Runs with SevenNet-0 in SevenNet are used to find the pressure at which the density of SrLa2SnO6 (P2_1/c) equals 6.117 g/cm³ within 0.020 g/cm³. Calculations are available only at the following settings: 0, 1.5, 3 and 6 GPa.

A first calculation at 0 GPa yields 5.998 g/cm³. So far the result is too low. It is known that pressure raises the density. The search therefore continues with 3 GPa and obtains 6.217 g/cm³. The linear estimate from the last two runs is about 1.6 GPa. We take 1.5 GPa, the nearest setting available, and obtain 6.111 g/cm³. With this value inside the tolerance, no further runs are needed.